Using r2SCAN+rVV10 in the unnamed plane-wave code, we search for the biaxial strain in the (0001) plane that gives TaWSe2S2 (P3m1) a density of 8.164 g/cm³, within 0.020 g/cm³. Only the settings -1.5, -0.75, 0, +0.75 and +1.5 % were available for the calculations.

Starting with 0 %, we get 8.072 g/cm³. The value so far is too low. Since stretching a crystal usually lowers its density, the next setting should lie on the side that corrects this, so we try -0.75 %, which gives 8.174 g/cm³. That is close enough to the target of 8.164 g/cm³, and the search stops after two runs.